I have 12 crystals of space group P-3m1 to choose from and want one with a Young's modulus of 79 GPa, within 10 GPa. The Young's modulus is calculated with PET-OMat-S in UPET, candidate by candidate. For each candidate, the formation energy is known from earlier calculations and is given here.

| candidate | formation energy (eV/atom) |
|---|---|
| La3ZnTl2 | −0.37 |
| SrSi2Sn2 | −0.13 |
| Zr2TaN3 | −1.53 |
| Fe5CoSe6 | −0.08 |
| In2AuSb3 | −0.02 |
| ZnNiSb2 | −0.13 |
| ZrCr2N3 | −0.85 |
| MgPb2S3 | −0.79 |
| Fe2Co3Ge | −0.13 |
| LiCu4S4 | −0.39 |
| LaSc2N3 | −1.62 |
| MnMoP2 | −0.56 |

Earlier results for crystals of space group P-3m1 show that those with a higher formation energy mostly have a lower Young's modulus. I use this to guide my choice.

1. For LiCu4S4, the first crystal I calculate, the result is 44 GPa.
2. The result lies below the target. Next I take MgPb2S3, with a lower formation energy of −0.79 eV/atom, and obtain 76 GPa.

That matches the target of 79 GPa, and I stop after two runs.